We are looking for a crystal among 9 crystals with the antifluorite structure whose density is 4.551 g/cm³, to within 0.500 g/cm³. Each candidate is calculated with PBE in the unnamed plane-wave code, one after the other.

The candidates and their known mean atomic mass are listed in the table.

| candidate | mean atomic mass (u) |
|---|---|
| Si2Sn | 58.29 |
| Be2C | 10.01 |
| K2Os | 89.48 |
| Nb2B | 65.54 |
| Re2Br | 150.77 |
| Rb2Ag | 92.94 |
| Os2Ge | 151.03 |
| Ag2Ru | 105.60 |
| Ba2Nb | 122.52 |

A useful guide comes from earlier results for crystals with the antifluorite structure: where the mean atomic mass is higher, the density is mostly higher as well.

The first candidate is Ag2Ru, and its density comes out as 8.816 g/cm³. The result is above the target, which points to a crystal with a lower mean atomic mass. Next is Nb2B (65.54 u), giving 7.304 g/cm³. The target lies lower, so we went to a crystal with a lower mean atomic mass: Si2Sn, at 58.29 u, which gives 4.079 g/cm³. This is within the tolerance, so this crystal is the one sought.